Biaxial strain in the (001) plane as a means of setting the volume per atom of Cu3Se2 (P-42_1m)

The question taken up next concerns Cu3Se2 (P-42_1m): which biaxial strain in the (001) plane gives it a volume per atom of 17.475 Å³, to within 0.020 Å³? It is settled by calculations with r2SCAN in the unnamed code. Calculations are available at -1, 0, +1 and +2 % and at no other settings.

We begin at 0 %, where the calculation yields 17.328 Å³.

The value so far is too low. Since stretching a crystal usually gives it more volume, the next setting is +1 %, which gives 17.464 Å³.

Here the result agrees with the target of 17.475 Å³ to within the tolerance, and the search closes after two runs.